The search looks for the pressure that brings the density of Si2CO6 (C222) to 2.72 g/cm³ within 0.01 g/cm³, using PBEsol calculations in VASP. Only the settings 0, 2.5, 5 and 7.5 GPa are available for runs.

Run 1 at 0 GPa: 2.60 g/cm³. The current value is too low. Since pressure raises the density, the next run uses 5 GPa, which gives 2.68 g/cm³. From a straight line through the last two results, the target lies near 7.5 GPa. At 7.5 GPa, the closest available setting, the result is 2.72 g/cm³. The tolerance is met, which completes the search after three runs.